We calculate the lattice parameter b of TiTa2NbN4 (P2/m) with PBEsol in VASP 6.6.1 at several values of the pressure, and stop when it reaches 3.067 Å within 0.001 Å. We restrict the search to 0, 1.5, 3 and 6 GPa, since the setup allows runs at these settings only.

The first run, at 3 GPa, gives 3.058 Å.

The last run leaves the value too low. It is known that pressure usually shortens the lattice parameters. Accordingly, the next run takes 0 GPa, giving 3.067 Å.

This falls within the tolerance, which completes the search in two runs.